The aim was a uniaxial stress of 1.86 GPa for TiO2 (Pnma), with a tolerance of 0.20 GPa, reached by varying the strain along [001] under uniaxial stress. All runs were done in the unnamed code at the HSE06 level. Runs were available for -2.4, -1.2, +1.2 and +2.4 %, and only for these.

Starting at −1.2 %, the calculation returned −0.93 GPa. The result up to this point was too low, and more stretching needs more tensile stress. The search accordingly moved to +1.2 %, where the value was 0.95 GPa. From the last two runs, a linear estimate placed the target near +2.4 %. Since +2.4 % was the closest available setting, it was used, giving 1.88 GPa. The result lay within the tolerance of the target, so no further runs were made.